For C (diamond), the aim was to find the strain along [111] under uniaxial stress at which the mean nearest-neighbour distance reaches 1.5511 Å, to within 0.0006 Å. The calculations were made with MACE-MPA-0 in MACE 0.3.16. Please keep in mind that the runs are restricted to -2.4, -1.2, 0, +1.2 and +2.4 %.

The calculation at 0 %, the first of the series, gave 1.5493 Å. With the result too low, I relied on the fact that stretching a crystal usually moves its atoms apart. That points towards +2.4 %, which gave 1.5528 Å.

A linear estimate based on the last two runs gives about +1.2 %, so I took the nearest available setting, +1.2 %. It gave 1.5512 Å. With this result the target is met within the tolerance, after three runs.